### Adjustment of biaxial strain in the (001) plane to meet a minimum direct gap specification for SnPb3Te4 (P4/mmm)

To find the biaxial strain in the (001) plane that brings the minimum direct gap of SnPb3Te4 (P4/mmm) to 0.78 eV (within 0.01 eV), a series of HSE06@PBE calculations was run in GPAW. Before these calculations, all structures were relaxed using PBE. Runs are available only at -2.4, -1.2, 0, +1.2 and +2.4 %.

Run 1 was made at −2.4 % and gave 0.50 eV.

Run one was made at the end of the range and returned too low a value. That leaves settings on one side only. 0 % comes next and gives 0.68 eV.

A straight line through the last two runs reaches the target at about +1.3 %. The nearest available setting is +1.2 %, which gives 0.74 eV.

Drawing a straight line through the last two results puts the target near +2.0 %. At +2.4 %, the nearest setting available, the result is 0.78 eV.

That is within tolerance of the target, so the search stops here.